Suppose we need BaSrTi2O6 (Pmm2) with an in-plane stress of -6.457 GPa, within 0.500 GPa. Which biaxial strain in the (001) plane achieves this? Calculations with r2SCAN in the unnamed plane-wave code will tell. Calculations are available only at the following settings: -2.4, -1.2, +1.2 and +2.4 %.

To start, we try -1.2 %, which gives -3.539 GPa. Recall that more stretching needs more tensile stress. The value so far being too high, the next run takes -2.4 %, and the result is -6.785 GPa. Here the result meets the target within the tolerance, and the search is complete after two runs.